Adjustment of biaxial strain in the (001) plane to obtain a given strain normal to the plane in ZrTiSi2Ge2 (F222)

At which biaxial strain in the (001) plane does the strain normal to the plane of ZrTiSi2Ge2 (F222) come to 0.6 %, within a tolerance of 0.1 %? This is established through calculations with PET-OMat-S using UPET 0.3.1. Results can be obtained at -1.5, -0.75, +0.75 and +1.5 %, and at no other settings.

The search begins at -0.75 %, where the result is 0.3 %. It is known that a crystal that is stretched in a plane usually gets thinner across it. As the value at this stage is too low, the search proceeds to -1.5 %, which gives 0.6 %. This value lies within the tolerance, and the search concludes.